Looking among crystals of space group Fm-3m that contain lead for a given formation energy

Among 9 crystals of space group Fm-3m that contain lead, I want the one whose formation energy comes to −0.446 eV/atom within 0.050 eV/atom. The formation energy is calculated with SCAN in VASP, candidate by candidate. For all candidates the mean atomic mass is known beforehand, as listed here:

```
candidate  mean atomic mass (u)
HfSnPb2O6                    81
Ba2TiPbO6                    63
NiWPb2O6                     75
SrHf2PbO6                    75
HfTiPb2O6                    74
SrYPb6                      177
Rb2PbCl6                     66
HfNbPb2O6                    78
Sr2ZrPbO6                    57
```

I go by a trend from earlier results for crystals of space group Fm-3m that contain lead: the ones with a higher mean atomic mass mostly also have a higher formation energy. First candidate: SrHf2PbO6. Its formation energy comes out as −3.277 eV/atom. The result is too low. Next is SrYPb6, with a mean atomic mass of 177 u, which is higher. It gives −0.460 eV/atom. It matches −0.446 eV/atom within the tolerance, so this is the crystal I wanted.